Calculations with revPBE+D3(BJ) in GPAW were used to find, among 11 crystals that contain aluminium, one whose minimum direct gap is 1.147 eV, within 0.090 eV. One candidate was calculated at a time. Before these calculations, the structures were relaxed with PBE. For each candidate, the mean atomic mass, which was known beforehand, is given in the following table.

| candidate | mean atomic mass (u) |
|---|---|
| LuAlGa2O6 (R3) | 44 |
| AlAgSe2 (I-42d) | 73 |
| LuAlGa2Se6 (R3) | 82 |
| AlGa5P6 (Cm) | 47 |
| AlAgTe2 (I-42d) | 98 |
| AlSb (zinc blende) | 74 |
| GaAlP2 (P3m1) | 40 |
| Ga3AlN4 (P3m1) | 37 |
| Al4GaBN6 (Cm) | 23 |
| Al2Ga2AsP3 (Amm2) | 45 |
| AlGa2P3 (C222) | 43 |

For crystals that contain aluminium, a higher mean atomic mass has been found in earlier results to go mostly with a smaller minimum direct gap. The choice was guided by this.

First, Ga3AlN4 was calculated, with a result of 2.263 eV.

The result exceeded the target, and AlAgSe2, whose mean atomic mass was 73 u, was chosen for its higher mean atomic mass. It gave 1.206 eV.

This lies within the tolerance, and the search was stopped after two runs, with this crystal as the result.